Objective: identify which of 15 crystals of four elements has an effective hole mass of 0.69 mₑ, within 0.05 mₑ. The effective hole mass is calculated with PBE in VASP, one candidate at a time. Candidate minimum direct gaps from earlier calculations are tabulated below.

| candidate | structure | minimum direct gap (eV) |
|---|---|---|
| CsSnBr2Cl | P4/mmm | 0.7 |
| BaTi2SnO6 | I4mm | 2.4 |
| Al2Ga3As3P2 | R3m | 0.9 |
| Mg2HgTe2Se | I-4m2 | 0.7 |
| BeCdSi2P4 | I-4 | 1.5 |
| AlIn3As2P2 | Pmm2 | 0.4 |
| YAlInN3 | I4mm | 0.9 |
| CdPbSeS | Cm | 1.6 |
| KNaGeAs2 | Ima2 | 0.7 |
| ScAl2InN4 | R-3m | 2.3 |
| Ti2SnPb3O9 | P-3m1 | 2.6 |
| Lu4HfSe4O4 | C2/m | 1.0 |
| Be3Cd4Te6Se | R3m | 0.8 |
| Sr2HfSnO6 | Fm-3m | 3.8 |
| MgZn2CdO4 | R3m | 0.5 |

Guide for crystals of four elements: a larger minimum direct gap mostly means a larger effective hole mass, according to earlier results. YAlInN3 is calculated first. Its effective hole mass is 0.28 mₑ. The result is below the target, so the next candidate has a larger minimum direct gap: CdPbSeS, at 1.6 eV. It gives 0.71 mₑ. This is the crystal sought, and the search ends.